### A chosen minimum optical phonon frequency for NiSi (Pmmn), reached by varying the strain along [100] under uniaxial stress

The target for NiSi (Pmmn) is a minimum optical phonon frequency of 169.00 cm⁻¹, within 0.70 cm⁻¹. The setting to find is the strain along [100] under uniaxial stress, and PET-OMat-S calculations in UPET are used for it. Keep in mind that runs are restricted to -2.25, -1.5, -0.75 and 0 %.

We start at 0 % and get 183.80 cm⁻¹. Too high on the first run, at the edge of the range. Only one direction is left to search. With -1.5 %, the result is 183.00 cm⁻¹. The direction is right but the step was too short. Going further, to -2.25 %, gives 169.06 cm⁻¹. That matches 169.00 cm⁻¹ within the tolerance, so no more runs are needed.